We want the isotropic strain that brings the volume per atom of SiC (P6_3mc) to 9.66 Å³, give or take 0.04 Å³. Calculations with LDA, run in the unnamed code, are used to find it. The set-up allows -3, -2.25, -1.5 and 0 % only, so any answer has to come from one of these.

Starting at −3 %, the result is 9.25 Å³. Because a stretched lattice has more volume per atom, and the current value is too low, −1.5 % is the setting to try next. It gives 9.69 Å³. This meets the target of 9.66 Å³ to within the tolerance, and the search ends.